# Tuning the minimum direct gap of Na2TaNbO6 (R3) by biaxial strain in the (0001) plane

Using CP2K 2026.2 with PBE, we searched for the biaxial strain in the (0001) plane that brought the minimum direct gap of Na2TaNbO6 (R3) to 2.52 eV, within a tolerance of 0.01 eV. Only the settings -3, -1.5, 0, +1.5 and +3 % were available for the calculations.

The search began at 0 %, which gave 2.63 eV. The result exceeded the target. Since one run could not indicate the direction, a further run followed at +1.5 %, which gave 2.57 eV. A linear estimate from the last two runs placed the target near +2.7 %. The run at +3 %, the closest available setting, yielded 2.52 eV. With this value within the tolerance, the search ended.